Determination of the strain along [0001] under uniaxial stress that gives Li2TaNbO6 (R3) a prescribed density

The density of Li2TaNbO6 (R3) depends on the strain along [0001] under uniaxial stress. The setting at which it reaches 5.844 g/cm³, within 0.004 g/cm³, is located here by calculations with PBE in VASP 6.6.1. Only the settings 0, +1, +2 and +3 % are accessible to calculation.

The first run, at 0 %, gives 5.873 g/cm³. At this stage the result is too high. It is known that stretching a crystal usually lowers its density, and the search therefore moves to +2 %, where the value is 5.817 g/cm³.

A linear estimate from the last two results places the target near +1.0 %. The run is therefore made at +1 %, the closest setting available, and yields 5.845 g/cm³. The result is thus close enough to the target, and the search is complete after three runs.